Which pressure gives SrO (rock salt) a mean nearest-neighbour distance of 2.4932 Å, within 0.0040 Å? Runs with PBEsol in Quantum ESPRESSO 7.5 settle it. Runs are possible only at the following settings: 0, 3, 6, 9 and 12 GPa.

The search starts at 0 GPa, with a result of 2.5615 Å. So far the result is too high. Because pressure usually brings the atoms closer together, the search moves to 3 GPa, which gives 2.5362 Å. A linear estimate from the last two runs puts the target near 8.1 GPa. The closest setting, 9 GPa, gives 2.4942 Å. At 9 GPa the result is 2.4942 Å, which meets the target of 2.4932 Å after three runs.